Finding a crystal with a chosen effective hole mass among crystals of three elements

Which of 16 crystals of three elements has an effective hole mass of 1.4 mₑ, within 0.1 mₑ? We calculate the effective hole mass for one candidate at a time. Each run uses PBEsol in FLEUR. The crystal structures were relaxed beforehand with r2SCAN. Previous calculations provide the minimum direct gap for all candidates. They are listed in the following table.

\begin{tabular}{lrr}
\hline
candidate & structure & minimum direct gap (eV) \\
\hline
Sc3AlN4 & P-43m & 2.4 \\
SrMgS2 & P4/mmm & 1.5 \\
La2Se2S & P-3m1 & 1.7 \\
BaPtS3 & P6\_3/mmc & 0.9 \\
KSnP & P6\_3mc & 0.8 \\
Al3AsP2 & P3m1 & 2.4 \\
HfGaAu & half-Heusler & 0.9 \\
KAgCl2 & P-3m1 & 2.6 \\
Ba3SeS2 & P-3m1 & 2.2 \\
CsCaBr3 & cubic perovskite & 4.5 \\
Tl2SiF6 & Fm-3m & 4.8 \\
YGaO3 & Pnma & 4.0 \\
LiAgCl2 & R-3m & 2.8 \\
ZrGeO4 & R-3m & 1.9 \\
NaTlS2 & R-3m & 0.9 \\
HfRhP & half-Heusler & 0.8 \\
\hline
\end{tabular}

Among crystals of three elements, a larger minimum direct gap mostly goes with a larger effective hole mass. This is known from earlier results. It guides the choice of candidates.

We begin with SrMgS2, which gives 0.4 mₑ. We are below the target. Next is CsCaBr3, with a larger minimum direct gap of 4.5 eV. Its result is 1.4 mₑ. The tolerance is met. We have found the crystal we were looking for.